To establish the pressure that gives Ag2O (Pn-3m) a mean nearest-neighbour distance of 2.02 Å (tolerance 0.01 Å), a series of r2SCAN calculations was performed with GPAW. Runs are available at 0, 3, 6 and 12 GPa and at no other settings.

The first calculation, at 0 GPa, gave 2.06 Å. The value obtained so far was too high. Since pressure usually brings the atoms closer together, the next run used 3 GPa, which gave 2.04 Å. From a linear estimate through the last two runs, the target should be reached at roughly 6.0 GPa. At 6 GPa, the closest accessible setting, the value was 2.02 Å. The result is within the tolerance, and no further runs were needed. In total the search took three runs.

The following table gathers every run mentioned in this section, arranged in the order in which each was made.

```
pressure (GPa)  mean nearest-neighbour distance (Å)
0                                              2.06
3                                              2.04
6                                              2.02
```